### The strain along a shortest lattice vector under uniaxial stress at which Hf2Se3S (single layer) reaches the minimum direct gap I was after

At which strain along a shortest lattice vector under uniaxial stress does the minimum direct gap of Hf2Se3S (single layer) come to 0.81 eV, within 0.01 eV? I tried to answer this with PBE calculations in PySCF. All structures were first relaxed with PBEsol, and the calculations start from those. Only the following settings could be computed: -1.6, -0.8, 0, +0.8 and +1.6 %.

The first calculation, at +0.8 %, comes out at 0.79 eV. Since the value is too low and one run cannot show the direction, I added a run at -0.8 %. It gives 0.64 eV.

Wrong direction. On the other side, at +1.6 %, the result is 0.81 eV. This is within the tolerance, so the search is over.